Target: a mean nearest-neighbour distance of 2.5247 Å for Al4NiCuIr2 (Cmmm), within 0.0007 Å. The setting varied is strain along [010] under uniaxial stress, and each run is carried out with PBEsol in Quantum ESPRESSO 7.5. Calculations can be carried out only at -1.2, 0, +1.2 and +2.4 %, so any answer is restricted to these settings.

We start at 0 %, which gives 2.5266 Å.
At this point the result is too high. It is known that stretching a crystal usually moves its atoms apart, so the search moves to -1.2 %, obtaining 2.5232 Å.
No setting meets the tolerance. The target of 2.5247 Å lies between the results for the neighbouring settings -1.2 % and 0 %, but neither is close enough. The nearer is -1.2 %, at 2.5232 Å. A straight line between the two results reaches the target at about -0.7 %.